# Tuning the volume per atom of CdHgO2 (P4/mmm) through the biaxial strain in the (001) plane

For CdHgO2 (P4/mmm), the biaxial strain in the (001) plane is to be found at which the volume per atom comes to 14.362 Å³, with a tolerance of 0.020 Å³. The runs are done with PBE in CP2K. Runs may be carried out at -1.5, 0, +1.5 and +3 %, and at no other settings.

At 0 %, a value of 14.465 Å³ is found in the first run. Because stretching a crystal usually gives it more volume, a value that is too high indicates on which side the next setting should lie. The setting -1.5 % was taken and yielded 14.355 Å³. This result is accepted, as it falls within the tolerance of the target. The search required two runs.